Out of 11 crystals of space group Cm, the goal is one with a maximum zone-centre phonon frequency without LO shift of 608 cm⁻¹, within 20 cm⁻¹. Candidates are calculated one after another with PET-MAD-S 1.6 in UPET. The bulk modulus of every candidate is available from previous calculations, listed below.

\begin{tabular}{lr}
\hline
candidate & bulk modulus (GPa) \\
\hline
Cd5HgTeSe5 & 45.2 \\
Zr4Hf4C3N5 & 209.3 \\
AlGaIn4As6 & 58.9 \\
Si3Ge3C & 95.7 \\
TaNbAsN & 216.0 \\
Ta2Nb2CN3 & 274.9 \\
GaSi11 & 88.3 \\
In7AsP6 & 63.4 \\
Zn2CdHgS4 & 63.5 \\
Mg10Al3Cd & 45.2 \\
AlGa2SbN2 & 107.6 \\
\hline
\end{tabular}

For crystals of space group Cm, previous results suggest that the bulk modulus and the maximum zone-centre phonon frequency without LO shift tend to rise together. So a candidate with a higher bulk modulus is likely to have a higher maximum zone-centre phonon frequency without LO shift as well.

The first candidate is Zn2CdHgS4, and its maximum zone-centre phonon frequency without LO shift comes out at 326 cm⁻¹. Too low. A higher bulk modulus should help, so Zr4Hf4C3N5 is next, with a bulk modulus of 209.3 GPa, and it gives 610 cm⁻¹. So this crystal is the one, found after two runs.